Among 11 crystals that contain beryllium, I want one whose Debye temperature is 469.03 K, within 9.00 K. I run PBEsol in the unnamed plane-wave code, one candidate after another. From previous calculations, the candidates have the following mean nearest-neighbour distances:

```
candidate,mean nearest-neighbour distance (Å)
BeCu2SiSeS3 (Cm),2.178
ZnBeS2 (Pmc2_1),2.154
Zn4BeTe2Se3 (Imm2),2.449
BeSeO4 (I-4),1.632
ZnBeCdTe3 (Cc),2.526
Be4CdTe5 (I-4m2),2.474
CaBeO4 (P2_1/c),1.663
ZnBeTe2 (Pmc2_1),2.478
ZnBe3SeS3 (R3m),2.146
MgBeGe2As4 (I-4),2.355
BeCdSi2As4 (I-4),2.342
```

My choice follows earlier results for crystals that contain beryllium, in which the Debye temperature is mostly lower where the mean nearest-neighbour distance is larger.

1. I begin with Zn4BeTe2Se3 and get a Debye temperature of 269.91 K.
2. Too low a result was obtained, and the next candidate, ZnBe3SeS3, was picked for its smaller mean nearest-neighbour distance of 2.146 Å. Its result is 500.28 K.
3. A straight line through the last two results puts the target at a mean nearest-neighbour distance of about 2.187 Å. Of those left, BeCu2SiSeS3 comes nearest, at 2.178 Å. It gives 406.59 K.
4. That is below the target. Next is ZnBeS2, with a smaller mean nearest-neighbour distance of 2.154 Å. Result: 474.97 K.

That is the crystal sought. I needed four runs to find it.